Among 14 films that contain indium, we seek one whose surface energy equals 0.694 J/m² within 0.050 J/m². The surface energy is computed with SevenNet-l3i5+D3(BJ) in SevenNet, for a single candidate per run.

Earlier calculations already give the mean nearest-neighbour distance for every candidate. These values are collected in the following table.

| candidate | crystal structure | film | mean nearest-neighbour distance (Å) |
|---|---|---|---|
| In2AsP(11-20) | R3m | 4.3 Å | 2.55 |
| In3SbAs2(11-20) | P3m1 | 8.8 Å | 2.69 |
| ScGaIn2N4(11-20) | R-3m | 8.0 Å | 2.12 |
| Al2In3As3P2(11-20) | R3m | 4.1 Å | 2.46 |
| YSc2In2N5(100) | C2/m | 14.0 Å | 2.21 |
| InAs(110) | zinc blende | 6.5 Å | 2.65 |
| InGaZnO4(11-20) | R3m | 6.6 Å | 1.95 |
| In2S3(10-11) | R-3c | 8.2 Å | 2.55 |
| Ga3InAs4(010) | Cm | 6.1 Å | 2.47 |
| ScInO3(0001) | R-3 | 9.7 Å | 2.07 |
| In2Si2O7(110) | C2/m | 5.2 Å | 1.73 |
| AlIn2SbAs2(100) | Imm2 | 4.3 Å | 2.60 |
| AlInCu2O4(010) | C2/m | 4.5 Å | 1.86 |
| NbInO4(001) | P2/c | 10.4 Å | 1.96 |

Earlier results for films that contain indium show that those with a larger mean nearest-neighbour distance mostly have a lower surface energy. This guides the choice of the next candidate.

The first candidate is In3SbAs2(11-20). Its surface energy comes out as 0.521 J/m². Too low. The next candidate should have a smaller mean nearest-neighbour distance, so we take In2AsP(11-20), whose mean nearest-neighbour distance is 2.55 Å. Result: 0.623 J/m². The last two results, on a straight line, point to a mean nearest-neighbour distance of roughly 2.45 Å. Among those left, Al2In3As3P2(11-20) is closest (2.46 Å). Result: 0.696 J/m². The search is complete: this is the crystal we were after, found after three runs.